**The band gap of Sr2HfTiO6 (P4mm) as the biaxial strain in the (001) plane is varied**

At which biaxial strain in the (001) plane does the band gap of Sr2HfTiO6 (P4mm) come to 2.337 eV, within 0.010 eV? We answered this with PBEsol calculations in VASP. Only 0, +1.5, +3 and +4.5 % are available as settings for the runs.

The first run, at 0 %, gives 2.587 eV. The result of the first run was too high. That run used a setting at the end of the range, so only one side was left to search. With +3 %, the value was 2.434 eV.

From a straight line through the last two results, the target lies at about +4.9 %. At +4.5 %, the closest setting, the value is 2.337 eV. The target was 2.337 eV, and this result is within the tolerance. The search ended after three runs.